Goal of this workflow: among 13 crystals that contain germanium, find one whose minimum direct gap is within 0.06 eV of 0.35 eV. The candidates are calculated one at a time in FLEUR MaX-R8.1 at the revPBE level. Before these calculations, the crystal structures had been relaxed with PBE. To guide the choice, here is the known mean atomic mass of each candidate.

```
candidate	mean atomic mass (u)
GeSnO4 (P2/c)	43
HfGeO4 (P-4m2)	53
Sr3GeSe (P3m1)	83
Ge2TeSe (R-3m)	88
Ru4Si3Ge (R3)	70
SiGe (R-3m)	50
BaMoGeO6 (P312)	45
SiGe (wurtzite)	50
SiGe (zinc blende)	50
Tl2CdGeTe4 (I-42m)	138
CaGaGeH (P3m1)	46
SrMoGeO6 (P312)	39
Ge3TeSeS (P3m1)	76
```

Previous results for crystals that contain germanium show minimum direct gap mostly decreasing as mean atomic mass increases, so the candidates are chosen with that in mind.

First up is HfGeO4. The calculation gives a minimum direct gap of 1.07 eV.

Too high, so we pick a candidate with a higher mean atomic mass. Ge2TeSe has 88 u and gives 0.31 eV.

This is the crystal we were looking for, and the search ends here.